**Setting the band gap of GeBr4 (P-43m) by adjusting the biaxial strain in the (001) plane**

Question: at which biaxial strain in the (001) plane does the band gap of GeBr4 (P-43m) reach 2.153 eV, within 0.010 eV? Calculations with LDA in Quantum ESPRESSO answer it. The geometries used here were relaxed with r2SCAN+D3(BJ) beforehand. We can run at 0, +1.5, +3 and +4.5 % only.

The first run, at 0 %, gives 2.082 eV. The opening run took the outermost setting and fell short of the target. This leaves a single direction open. Moving to +3 % gives 2.212 eV. The linear estimate from the last two runs is about +1.6 %, so the next run is at +1.5 %, the nearest setting: 2.147 eV. The result is within tolerance, which ends the search after three runs.